# Dependence of the volume per atom of LaRu3Ge2 (P6/mmm) on share of Ge replaced by Si

At which share of Ge replaced by Si does LaRu3Ge2 (P6/mmm) reach a volume per atom of 16.580 Å³, within 0.040 Å³? This is determined by calculations with PBEsol in GPAW. Calculations are available only at 0, 25, 50, 75 and 100 %.

A first calculation at 25 % gives 16.966 Å³. Above target, direction unknown. Next run at 75 %: 16.574 Å³. The result matches 16.580 Å³ within the tolerance. The search ends after two runs. The interpolated setting for exactly 16.580 Å³ is about 74.2 %.